Pressure and the mean nearest-neighbour distance of RbPbI2Br (Pmmm): locating a target value

The task is to find the pressure at which RbPbI2Br (Pmmm) has a mean nearest-neighbour distance of 3.1836 Å. A deviation of 0.0100 Å is allowed. Each run is a calculation with r2SCAN, done in GPAW 26.7.0. Calculations are available only at 0, 1.5, 3 and 6 GPa.

Start with 0 GPa. The calculation returns 3.3001 Å. The value so far is too high. We know that pressure usually brings the atoms closer together. So the next setting is 1.5 GPa, on the side this points to. It gives 3.2288 Å. Fit a straight line to the last two points. The target falls at about 2.5 GPa. So the next run is at 3 GPa. It gives 3.1772 Å. This meets the target of 3.1836 Å within the tolerance. The search took three runs.